For GeSn (Fmmm) we set out to find the biaxial strain in the (001) plane at which its Fermi velocity reaches 8.342 ×10⁵ m/s, within 0.030 ×10⁵ m/s, by calculation with PBE in the unnamed plane-wave code. The calculations could only be carried out at 0, +1.5, +3 and +4.5 %, so the answer has to be read from these settings.

Our starting point was 0 %, where the calculation gave 8.815 ×10⁵ m/s.

Since the first result was too high and had come from a setting at the edge of the range, every remaining candidate lay on a single side of it. The search moved to +3 %, and this run gave 8.353 ×10⁵ m/s.

The result matches the target of 8.342 ×10⁵ m/s within the tolerance, and with two runs made the search was finished.